The question considered is which strain along [111] under uniaxial stress brings the mean nearest-neighbour distance of GaAs (zinc blende) to 2.4674 Å, with a tolerance of 0.0004 Å. It is answered by MS2 calculations in GPAW 26.7.0. The search is restricted to the computed settings, namely 0, +1.2, +2.4 and +3.6 %.

A first calculation at 0 % gives 2.4621 Å.

As stretching a crystal usually moves its atoms apart, and the value obtained so far was too low, the search continued with +1.2 %. The result was 2.4647 Å.

A straight line through the last two runs reaches the target at about +2.4 %. The nearest available setting is +2.4 %, which gives 2.4674 Å.

The result is close enough to 2.4674 Å, so no further runs are needed. The search took three runs.